# Matching a wanted density within crystals that contain calcium: a computational search

Among 12 crystals that contain calcium, we look for a density of 3.783 g/cm³, allowing 0.200 g/cm³. Candidates are calculated one after another with PBE in VASP. The table below gives the known mean atomic mass of every candidate.

```
candidate            mean atomic mass (u)
CaPd3 (I4/mmm)                       89.8
Ca2Sc (cubic Laves)                  41.7
CaBe2 (Immm)                         19.4
CaZr (P2_13)                         65.7
Ca4Dy (Pm-3m)                        64.6
CaSb4 (P6/mmm)                      105.4
Ca2ZrN2 (I4/mmm)                     39.9
KCaHfSbO6 (Imm2)                     47.5
CaLi2O2 (P-3m1)                      17.2
NaCa2H2 (P6/mmm)                     21.0
CaF2 (P4/mmm)                        26.0
CaTi (P4/mmm)                        44.0
```

In earlier results for crystals that contain calcium, candidates with a higher mean atomic mass were mostly those with a higher density. This informs which one we try next.

The first result, for NaCa2H2, is 1.131 g/cm³. The result is below the target. Next is Ca4Dy, with a higher mean atomic mass of 64.6 u, giving 2.338 g/cm³. The value is too low, and CaPd3, having a higher mean atomic mass of 89.8 u, is therefore examined. It gives 8.403 g/cm³. A linear estimate from the last two points suggests a mean atomic mass near 70.6 u. Of those left, CaZr, at 65.7 u, comes closest and yields 3.777 g/cm³. This is the crystal we were after, which completes the search.